The question is which strain along [001] under uniaxial stress brings the minimum direct gap of HfO2 (P4_2/nmc) to 4.742 eV, within 0.010 eV. Runs with r2SCAN in Quantum ESPRESSO 7.5 are used to find it. Structural relaxation preceded these calculations and was done with PBEsol. The search is restricted to -1.5, 0, +1.5 and +3 %, since runs are possible at these settings alone.

A first calculation is made at +3 %. It yields 4.991 eV. The first run was made at an extreme setting. Its result was too high. This left only the settings on one side as candidates. The next choice was +1.5 %, which gave 4.949 eV. The result moved toward the target without reaching it. A run further along, at 0 %, gives 4.910 eV. The change was in the right direction but insufficient. The search continues at -1.5 %, which yields 4.748 eV. With this result, the target of 4.742 eV is met within the tolerance. The search is complete.